Candidates are taken from 14 crystals of two elements and calculated one by one with the unnamed plane-wave code at the HISS level, until one has a transverse speed of sound within 0.070 km/s of 2.310 km/s.

The following table lists the known mean atomic mass of each candidate.

<table>
<tr><th>candidate</th><th>mean atomic mass (u)</th></tr>
<tr><td>Al2Co (antifluorite)</td><td>37.63</td></tr>
<tr><td>TaPd (R-3m)</td><td>143.69</td></tr>
<tr><td>NiGe2 (fluorite)</td><td>67.98</td></tr>
<tr><td>ZnS (wurtzite)</td><td>48.72</td></tr>
<tr><td>MgS (wurtzite)</td><td>28.18</td></tr>
<tr><td>In2Rh (antifluorite)</td><td>110.85</td></tr>
<tr><td>TaNb5 (F-43m)</td><td>107.58</td></tr>
<tr><td>NiSi2 (fluorite)</td><td>38.29</td></tr>
<tr><td>AlAg (WC type)</td><td>67.43</td></tr>
<tr><td>In2Pd (antifluorite)</td><td>112.02</td></tr>
<tr><td>Pt3Re (I4/mmm)</td><td>192.86</td></tr>
<tr><td>Au3N (ReO3 type)</td><td>151.23</td></tr>
<tr><td>Zn2Si (antifluorite)</td><td>52.95</td></tr>
<tr><td>Cd2Si (antifluorite)</td><td>84.30</td></tr>
</table>

Earlier results for crystals of two elements show that those with a higher mean atomic mass mostly have a lower transverse speed of sound. This guides the choice of candidates.

Candidate 1: TaPd, result 1.884 km/s. Too low. Next candidate with a lower mean atomic mass: In2Rh (110.85 u), result 1.923 km/s. Since the value is below the target, Cd2Si is chosen for its lower mean atomic mass (84.30 u). Result: 2.103 km/s. Linear estimate from the last two results: mean atomic mass ≈ 53.77 u. Nearest remaining candidate: Zn2Si (52.95 u), result 2.747 km/s. Fitting a straight line to the last two points gives a mean atomic mass of about 74.22 u. NiGe2, at 67.98 u, is the nearest match left. It yields 2.272 km/s. This crystal fits the search, which ends after five runs.